ScTaGe2O6 (Fm-3m): matching a target mean nearest-neighbour distance through the pressure

The task was to find the pressure that brought the mean nearest-neighbour distance of ScTaGe2O6 (Fm-3m) to 2.104 Å, within 0.003 Å. Each run was a PW91 calculation done in GPAW 26.7.0. We could only run calculations at 0, 4, 8, 12 and 16 GPa, so we limited the search to these settings.

We started at 4 GPa and got 2.141 Å. At this point the value was too high. We knew that pressure usually brings the atoms closer together, so we chose 8 GPa as the next setting, on the side that this pointed to. It gave 2.128 Å. Using a linear estimate from the last two runs, we expected the target at about 15.4 GPa. The run at 16 GPa, the nearest available setting, gave 2.105 Å. That was close enough, and the search ended here.